Search over 9 crystals of two elements for a band gap of 2.27 eV within 0.10 eV. Method: LDA in SIESTA 5.4.2, one candidate per run. Each structure was first relaxed with HSE06. Candidates with their known mean atomic mass:

```
candidate,mean atomic mass (u)
K2S3 (Cmc2_1),34.9
WO3 (Pbcn),58.0
CdSe (P6_222),95.7
ScN (zinc blende),29.5
CdS (P3m1),72.2
ZrO2 (Pca2_1),41.1
GaN (zinc blende),41.9
ZrO2 (P2_1/c),41.1
SrO2 (Cmcm),39.9
```

In earlier results for crystals of two elements, mean atomic masses and band gaps mostly move in opposite directions, a higher mean atomic mass going with a smaller band gap. This guides the choice.

The first run, for WO3, gives 1.35 eV. The result is too low. GaN, with the lower mean atomic mass of 41.9 u, follows and gives 1.91 eV. The last two results, joined by a straight line, point to a mean atomic mass near 31.5 u. ScN, at 29.5 u, comes nearest and gives 2.32 eV. The result meets 2.27 eV within the tolerance, and this crystal is the one looked for.